The objective is an electron affinity of 3.872 eV for WS2 (single layer), to within 0.020 eV, by adjusting the share of W replaced by Mo. Each run is a PBE calculation in VASP 6.6.1. Calculations are available only at the following settings: 0, 25, 50, 75 and 100 %.

A first calculation at 100 % yields 4.246 eV. The opening run was placed at the end of the range and returned a value above the target. This leaves candidate settings on one side only. The run at 75 % follows and yields 4.181 eV. Moving in the same direction, a run is made at 50 %, since the previous step fell short. It gives 4.099 eV. The direction was correct but the step too short. Continuing to 25 % gives 3.999 eV. The previous step moved toward the target without reaching it. A run further on, at 0 %, yields 3.870 eV. The result agrees with the target of 3.872 eV within the tolerance, so no further runs are needed.

For reference, the complete set of runs is tabulated below in the sequence in which they were carried out.

| share replaced (%) | electron affinity (eV) |
|---|---|
| 100 | 4.246 |
| 75 | 4.181 |
| 50 | 4.099 |
| 25 | 3.999 |
| 0 | 3.870 |